At which pressure does the lattice parameter c of PdPtGe2 (Pmn2_1) come to 6.17 Å, within 0.01 Å? Calculations with PBE in SIESTA 5.4.2 are used to answer this. Calculations are available only at the following settings: 0, 2.5, 5 and 7.5 GPa.

At 0 GPa, the first run yields 6.27 Å. As the result to date is too high, and because pressure usually shortens the lattice parameters, the search moves to 5 GPa. This gives 6.20 Å. A linear estimate from the last two runs puts the target at about 7.1 GPa. The closest setting available is 7.5 GPa, and it gives 6.18 Å. As this falls within the tolerance, the search is complete.